# Finding the pressure at which WMoO6 (P4mm) reaches a target maximum zone-centre phonon frequency without LO shift

To find the pressure that gives WMoO6 (P4mm) a maximum zone-centre phonon frequency without LO shift of 1025.3 cm⁻¹ (within 2.0 cm⁻¹), I ran a series of PBE calculations in VASP 6.6.1. The set of settings is fixed at 0, 1.5, 3, 4.5 and 6 GPa, and runs outside that set are not possible.

The first run, at 0 GPa, gives 985.3 cm⁻¹. The first run used a setting at one end of the range, and its value came out too low. That leaves only the settings on one side, so the next run uses 3 GPa. It gives 1005.3 cm⁻¹. Fitting a straight line to the last two runs gives roughly 6.0 GPa. Taking the nearest available setting, 6 GPa, the result is 1025.5 cm⁻¹. That falls within the tolerance around the target, which ends the search.

The full list of runs, in the order they were carried out, is below.

| pressure (GPa) | max. phonon at Γ, no LO shift (cm⁻¹) |
|---|---|
| 0 | 985.3 |
| 3 | 1005.3 |
| 6 | 1025.5 |